**A crystal with a chosen maximum zone-centre phonon frequency without LO shift from among crystals of three elements**

We search 13 crystals of three elements for one with a maximum zone-centre phonon frequency without LO shift of 1083.8 cm⁻¹ (to within 30.0 cm⁻¹), calculating candidates one by one with PBEsol in the unnamed code.

The table below gives the known mean atomic mass of every candidate.

| candidate | structure | mean atomic mass (u) |
|---|---|---|
| WSiN2 | P3m1 | 59.98 |
| Pt4Si3Ge | Pm | 117.15 |
| SrTiO3 | R-3 | 36.70 |
| SiGeO4 | P2 | 27.45 |
| AuSi2P3 | Imm2 | 57.68 |
| La3ZrO | Pm-3m | 104.79 |
| Pb2Se3S | Fmm2 | 113.90 |
| Mn4FeCo3 | P4/mmm | 56.55 |
| SrB2C2 | I4/mcm | 26.65 |
| Al3AuRu2 | P4/mmm | 80.01 |
| Al3InSe4 | Pm-3m | 63.96 |
| Fe2CoPt5 | I4/mmm | 143.25 |
| LaCuO2 | R-3m | 58.61 |

For crystals of three elements, earlier results suggest that the maximum zone-centre phonon frequency without LO shift is mostly lower where the mean atomic mass is higher, and the search follows this trend.

1. Starting with Pt4Si3Ge, we obtain a maximum zone-centre phonon frequency without LO shift of 397.7 cm⁻¹.
2. Since the value falls short, we try SrTiO3, whose mean atomic mass is lower at 36.70 u. It gives 689.0 cm⁻¹.
3. The result is below the target. Next is SrB2C2, with a lower mean atomic mass of 26.65 u, giving 1258.5 cm⁻¹.
4. A linear estimate from the last two points suggests a mean atomic mass near 29.73 u. Of those left, SiGeO4, at 27.45 u, comes closest and yields 1089.8 cm⁻¹.

This is the crystal we were after, which completes the search.